Selection of a crystal by elastic constant C33 from crystals that contain barium

Which of 11 crystals that contain barium has an elastic constant C33 of 208.4 GPa, within 10.0 GPa, is determined with PBEsol in VASP, the elastic constant C33 being calculated for one candidate at a time.

For each candidate, the formation energy from earlier calculations is shown in the table.

| candidate | formation energy (eV/atom) |
|---|---|
| Ba3ZrHf2O9 (P4/mmm) | -3.46 |
| BaNaAs (P-6m2) | -0.72 |
| BaSrIN (R3m) | -1.21 |
| Ba2TaVO6 (P4/mmm) | -2.94 |
| Ba2TaGaO6 (P4/mmm) | -2.80 |
| Ba2CdSe2F2 (P-4m2) | -2.45 |
| BaSrF4 (P4/mmm) | -3.90 |
| BaTaNO2 (P4/mmm) | -2.42 |
| BaMgC2O6 (R-3m) | -2.25 |
| BaSrH4 (P4/mmm) | -0.50 |
| BaLiBi (P6_3/mmc) | -0.88 |

Among crystals that contain barium, a lower elastic constant C33 is mostly seen where the formation energy is higher, according to earlier results. This guides the selection.

An elastic constant C33 of 281.4 GPa is obtained for the first candidate, Ba2TaVO6. The value lies above the target. The next candidate, BaMgC2O6, has a higher formation energy (-2.25 eV/atom) and yields 87.7 GPa. Linear estimation from the last two results gives a formation energy of about -2.68 eV/atom. The nearest remaining candidate, Ba2TaGaO6 (-2.80 eV/atom), is calculated and gives 213.4 GPa. With this result, the search is concluded. This crystal meets the target.